## The density of MoP (WC type) as a function of biaxial strain in the (0001) plane

The aim was to find the biaxial strain in the (0001) plane at which the density of MoP (WC type) came to 7.789 g/cm³, within 0.010 g/cm³. The runs used LDA in CP2K 2026.2. Only a fixed set of settings was available for the simulations: -2.4, -1.6, -0.8 and 0 %.

Starting at -1.6 %, the calculation returned 7.711 g/cm³.

The value so far was too low. Since stretching a crystal usually lowers its density, the next run used -2.4 %, which gave 7.793 g/cm³.

At -2.4 %, with 7.793 g/cm³, the target of 7.789 g/cm³ was met. The search took two runs.

Interpolating between the runs, exactly 7.789 g/cm³ would have been reached at about -2.361 %.